At which biaxial strain in the (0001) plane does the volume per atom of WMo3Se5S3 (P3m1) come to 19.351 Å³, within 0.090 Å³? Calculations with PET-MAD-S 1.6+D3(BJ) in UPET are used to answer this. Calculations are available only at the following settings: -3, -1.5, 0, +1.5 and +3 %.

The search starts at 0 %, with a result of 19.525 Å³. It is known that stretching a crystal usually gives it more volume. As the value was too high, the search moved to −1.5 %, and the result was 19.053 Å³. The search ends without a match. The settings −1.5 % and 0 % are adjacent, and their results bracket the target of 19.351 Å³, yet both fall outside the tolerance. The closest result, 19.525 Å³, belongs to 0 %. A straight line between the two results meets the target at approximately −0.6 %.